Searching crystals that contain calcium for a chosen band gap

We search among 8 crystals that contain calcium for one with a band gap of 2.393 eV. A difference of 0.200 eV is allowed. Each candidate is calculated in turn with LDA in CP2K 2026.2. The atomic positions and cells had been relaxed with PBEsol before these runs.

The known values of the mean atomic mass are these:

```
candidate,structure,mean atomic mass (u)
Rb2CaZnF6,P4/mmm,39
Na2CaZnF6,P4/mmm,27
K2CaZnF6,P4/mmm,30
CaNi2P2,I4/mmm,44
CaCO3,R-3c,20
Ca3MgO4,P4/mmm,26
Ca3ZnO4,P4/mmm,31
Ca2Al3As3,P4mm,48
```

Among crystals that contain calcium, a higher mean atomic mass mostly goes with a smaller band gap. Earlier results show this. It guides our choice.

Our first choice is Ca3MgO4. The calculated band gap is 3.648 eV.

The result is too high. A crystal with a higher mean atomic mass should help. We choose Ca3ZnO4, at 31 u, and get 2.382 eV.

This is the crystal we want. It took two runs to find it.